## A target mean nearest-neighbour distance among crystals that contain molybdenum

Among 11 crystals that contain molybdenum, the task is to identify a crystal whose mean nearest-neighbour distance equals 2.69 Å within 0.03 Å. Each candidate in turn is calculated with PET-OMat-S in UPET.

The following table gives the mean atomic mass of each candidate, which is known beforehand.

| candidate | structure | mean atomic mass (u) |
|---|---|---|
| Na4WMoO8 | F-43m | 35.7 |
| HfMoN2O2 | C2/m | 55.7 |
| Nb2Mo2Se5S | Pm | 80.5 |
| Zr2CrMo5N8 | P2/m | 51.6 |
| Mo6Si2Ge | P-62m | 78.3 |
| Ru12WMo3 | Pmm2 | 105.3 |
| WMo | P2_1/m | 139.9 |
| WMo | R-3m | 139.9 |
| ZrMoN2 | P-6 | 53.8 |
| ReMo | R-3m | 141.1 |
| ZrPt4MoSi6 | Pm | 94.7 |

Among crystals that contain molybdenum, earlier results show that those with a higher mean atomic mass mostly also have a larger mean nearest-neighbour distance. This trend guided the choice of candidates.

As a starting point, HfMoN2O2 is calculated, giving a mean nearest-neighbour distance of 1.92 Å.

With the result too low, ReMo is chosen next for its higher mean atomic mass of 141.1 u. It gives 2.79 Å.

Since the result lies above the target, the next candidate should have a lower mean atomic mass. This is WMo (R-3m), with 139.9 u, and its calculation gives 2.72 Å.

This crystal therefore meets the target of 2.69 Å, and no further candidates need to be examined.